The goal is a crystal with a band gap of 0.67 eV, within 0.05 eV. The candidates are 10 crystals of space group Cm. We compute them one after another with PBE+D3 in CP2K 2026.2. Known values of the volume per atom, from earlier calculations, are listed for each candidate in the table.

```
candidate     volume per atom (Å³)
Bi3SbTe3Se2S                31.124
BiSbSe3                     28.440
Cd4B3SbO10                  12.645
Al4SbAs2P                   23.924
Bi3SbTe3S3                  30.266
Al2GaBAs4                   21.153
Al5InAs2P4                  22.263
Al4As3P                     22.427
AlGa2InS6                   20.304
Zn3CdHg2S6                  22.412
```

In earlier results for crystals of space group Cm, a larger volume per atom usually accompanies a smaller band gap. Candidates are chosen with this in mind.

1. We compute AlGa2InS6 first and obtain 1.00 eV.
2. This exceeds the target. The next candidate has a larger volume per atom. We choose Al4SbAs2P, with 23.924 Å³, which yields 0.91 eV.
3. Since the value is above the target, we try BiSbSe3, with a larger volume per atom of 28.440 Å³. This gives 0.18 eV.

The search ends without a match. The results so far and the search rule place the wanted crystal at a volume per atom between 23.924 Å³ and 28.440 Å³. No untried candidate has a volume per atom in that range. The closest result was that of Al4SbAs2P, at 0.91 eV.